A search over share of Sc replaced by Ga for a target lattice parameter a in ScAlN2 (R-3m)

At which share of Sc replaced by Ga does ScAlN2 (R-3m) reach a lattice parameter a of 3.05 Å, within 0.01 Å? We determine this by PET-OMat-S calculations with UPET 0.3.1. No settings other than 0, 25, 50, 75 and 100 % can be used for a run.

Run 1 is made at 25 %. Result: 3.02 Å. That is too low. With one run we cannot tell which way to go, so a second run is made at 50 %. It gives 3.00 Å. That moved away from the target, so the next run is at 0 %, on the other side. Result: 3.06 Å. With this, the target of 3.05 Å is met within the tolerance, and the search stops. For reference, interpolation between the runs gives about 6.3 % for exactly 3.05 Å.